### Looking through crystals that contain silicon for the right band gap

In this example we search 14 crystals that contain silicon for one with a band gap of 2.7 eV, within 0.2 eV. Each candidate's band gap is calculated in turn with LDA+U in SIESTA 5.4.2. A separate method, PBEsol, was used to relax the crystal structures before these calculations were run.

We can make use of the mean atomic mass, which is known for every candidate and given in this table.

```
candidate  structure  mean atomic mass (u)
CuSiO3           R32                 27.93
TiSiO4          Cmmm                 23.32
Si2CO6          C222                 18.24
MgSiO3           R32                 20.08
ZnSiO3           R32                 28.29
TiSi2O6         C222                 22.23
SiO2          P3_221                 20.03
Ti2SiO6         C222                 24.42
ZrSiO4          P2/c                 30.55
MgSiO3          C2/c                 20.08
SiC2O6          C222                 16.46
HfSi2GeO8      I-4m2                 36.27
HfTiSi2O8      I-4m2                 34.21
ZrHfSi2O8      I-4m2                 37.82
```

We can use earlier results for crystals that contain silicon here: those with a higher mean atomic mass mostly have a smaller band gap, so this guides the choice.

1. We begin with TiSi2O6, which gives a band gap of 4.4 eV.
2. That is too high, so we pick a crystal with a higher mean atomic mass: ZnSiO3, whose mean atomic mass is 28.29 u. It gives 3.4 eV.
3. If we draw a straight line through the last two results, the target falls at a mean atomic mass of roughly 32.53 u. The closest remaining candidate is HfTiSi2O8 (34.21 u), which gives 2.8 eV.

That is close enough to the target of 2.7 eV, so the search ends with this crystal.